**Searching among point defects in crystals that contain cadmium for a target change in volume per atom**

Among 9 point defects in crystals that contain cadmium, we look for a change in volume per atom of -4.95 %, within 0.20 %, by computing one candidate at a time with PBE in the unnamed code. For each candidate, the distance to the site's neighbours is known from earlier calculations, as the following table shows.

```
candidate,crystal structure,defect,mean distance to neighbours (Å)
ZnCdAs4,F222,"Ge-doped, cell of 24 atoms",2.5648
MgZn3Cd2O6,Cm,"In-doped, cell of 36 atoms",2.0928
Ca2CdHgS4,P3m1,"P-doped, cell of 32 atoms",2.6788
Cd2SeS,Pm,"As-doped, cell of 32 atoms",2.6289
CdHgS2,R3m,"Li-doped, cell of 28 atoms",2.4556
Cd5Se4S,Imm2,25% Br,2.9388
Cd2AgCCl,P4mm,"P-doped, cell of 40 atoms",2.5186
ZnCdGeSnO6,R3,"Al-doped, cell of 40 atoms",1.9516
Zn3Cd3Se2S4,P3m1,"P-doped, cell of 36 atoms",2.4552
```

We select candidates using earlier results for point defects in crystals that contain cadmium, in which a larger distance to the site's neighbours mostly accompanies a larger change in volume per atom. We start with In-doped MgZn3Cd2O6 and obtain a change in volume per atom of 0.35 %. The value exceeds the target. We therefore choose Al-doped ZnCdGeSnO6, whose distance to the site's neighbours is smaller at 1.9516 Å, and obtain -4.82 %. This crystal fulfils the criterion, which concludes the search.